Goal of this workflow: a volume per atom of 27.4 Å³ (within 0.1 Å³) for Ga2CdSe4 (I-4), reached by adjusting the biaxial strain in the (110) plane. Each run is a PET-OMat-S calculation in UPET. The set of settings that can be run is fixed to -0.75, 0, +0.75 and +1.5 %.

Our first setting is -0.75 %, which gives 26.8 Å³. Running 0 % next gives 27.1 Å³. This setting was chosen because the value was too low and stretching a crystal usually gives it more volume. The last two results, joined by a straight line, point to about +0.75 %. Running at the nearest available setting, +0.75 %, gives 27.4 Å³. At +0.75 % we reach 27.4 Å³, so the target is met. In all, three runs were needed.